This search covers 12 crystals that contain potassium. The target is a minimum direct gap of 3.6 eV, with a tolerance of 0.1 eV, and I calculate the candidates singly with PBEsol0 in VASP. Before these calculations, the structures had been relaxed with PBE.

Here is the mean atomic mass of every candidate, known in advance.

| candidate | mean atomic mass (u) |
|---|---|
| K2Se (antifluorite) | 52 |
| K2S (antifluorite) | 37 |
| KSbN2O8 (R-3) | 26 |
| K2NaNb3O9 (P3m1) | 35 |
| K4SnS4 (P-43m) | 45 |
| K2NaNb3Se9 (P3m1) | 73 |
| K2NaNb3S9 (P3m1) | 45 |
| KNbO3 (Amm2) | 36 |
| K2CuAs (Cmcm) | 54 |
| KNbO3 (cubic perovskite) | 36 |
| KNbO3 (R3m) | 36 |
| KNbCu2Se4 (Ama2) | 72 |

Earlier results for crystals that contain potassium show that those with a higher mean atomic mass mostly have a smaller minimum direct gap, and I used this to guide my choice.

1. The first candidate is KSbN2O8, with a minimum direct gap of 4.6 eV.
2. The value is above the target. I therefore chose K2S, with its higher mean atomic mass of 37 u, and got 4.1 eV.
3. Above target, so the next candidate is K4SnS4, with a higher mean atomic mass of 45 u. It gives 3.6 eV.

This crystal meets the target of 3.6 eV, and I stopped the search here.